Task: among 12 tin-doped crystals, find one with a substitution energy of 0.415 eV, within 0.090 eV. Each candidate is calculated separately with PBEsol in the unnamed plane-wave code.

The table below lists the distance to the site's neighbours of every candidate, taken from earlier calculations.

| candidate | crystal structure | defect | mean distance to neighbours (Å) |
|---|---|---|---|
| Al3Ni2 | P-3m1 | Sn-doped, cell of 30 atoms | 2.738 |
| SiO2 | P1 | Sn-doped, cell of 48 atoms | 1.927 |
| GaCd2AgTe4 | I-42m | Sn-doped, cell of 32 atoms | 2.895 |
| In2SbP | R3m | Sn-doped, cell of 28 atoms | 2.737 |
| FeGe2 | I4/mcm | Sn-doped, cell of 24 atoms | 2.915 |
| Sc2Ge2O7 | C2/m | Sn-doped, cell of 33 atoms | 1.948 |
| GaBO3 | R-3c | Sn-doped, cell of 40 atoms | 2.192 |
| Ti2GaC | P6_3/mmc | Sn-doped, cell of 32 atoms | 2.957 |
| GaInN2 | Cm | Sn-doped, cell of 36 atoms | 2.101 |
| Ta2NbWMo2 | Cmm2 | Sn-doped, cell of 24 atoms | 2.812 |
| Si5Ge3C2 | Cm | Sn-doped, cell of 30 atoms | 2.475 |
| Nb2GaC | P6_3/mmc | Sn-doped, cell of 32 atoms | 2.999 |

Among tin-doped crystals, earlier results show that a larger distance to the site's neighbours mostly goes with a lower substitution energy. We use this to choose the next candidate.

First, Sn-doped Si5Ge3C2 is calculated, giving 1.173 eV. That is too high, so the next candidate should have a larger distance to the site's neighbours: Sn-doped In2SbP, with 2.737 Å. It gives 0.636 eV. Taking a straight line through the last two points, the target falls at a distance to the site's neighbours of about 2.845 Å. Nearest among the rest is Sn-doped Ta2NbWMo2 at 2.812 Å, giving 0.806 eV. For Sn-doped Ta2NbWMo2, the value moved the wrong way. The distance to the site's neighbours alone does not decide the outcome, so we keep going. Since the result is too high, we pick a crystal with a larger distance to the site's neighbours, namely Sn-doped FeGe2 (2.915 Å), and get 0.462 eV. The search among the candidates therefore ends with this crystal, whose result lies within the tolerance.